The aim is to find the share of S replaced by O at which the lattice parameter a of Lu2S3 (R-3c) comes to 5.61 Å, within 0.05 Å, using MACE-MPA-0+D3(BJ) calculations in MACE. The accessible settings are limited to 0, 16.7, 83.3 and 100 %, and no intermediate values can be run.

Starting at 83.3 %, the result is 5.76 Å. This is too high, and one run does not show which way to go, so a second run is made at 16.7 %. It gives 6.50 Å.

The last two runs, joined by a straight line, put the target near 97 %. 100 % is the closest available setting and gives 5.59 Å. Here the result falls within the tolerance, which concludes the search.